# MgBe2N2 (P-3m1): finding the share of N replaced by P that gives a wanted mean nearest-neighbour distance

The aim here is to find the share of N replaced by P at which MgBe2N2 (P-3m1) has a mean nearest-neighbour distance of 1.8561 Å, to within 0.0020 Å. The runs were done with PET-OMAD-S in UPET. Bear in mind that we can only look at 0, 25, 50, 75 and 100 %, since those are the settings for which runs can be done here.

The first run, at 50 %, gives 1.9498 Å.

Too high so far, and one point is not enough to choose a direction. The second run, at 75 %, gives 2.0527 Å.

A straight line through the last two runs reaches the target at about 27 %. The nearest available setting is 25 %, which gives 1.8568 Å.

This is within the tolerance of the target, so the search stops here after three runs.